Which biaxial strain in its plane gives GeSn2Se6 (single layer) a minimum direct gap of 0.43 eV, within 0.01 eV? Runs with PBEsol in GPAW 26.7.0 with local orbitals are used to find it. The crystal structures were relaxed with r2SCAN before these calculations. Runs are available only at -1, -0.5, 0, +0.5 and +1 %.

Starting at 0 %, the calculation gives 0.45 eV. The result is too high. To learn the direction, a second run is made at +0.5 %. It gives 0.47 eV.

A linear estimate from the last two runs puts the target near -0.50 %. The closest setting is -0.5 %, which gives 0.43 eV. No further runs are needed. The tolerance is met.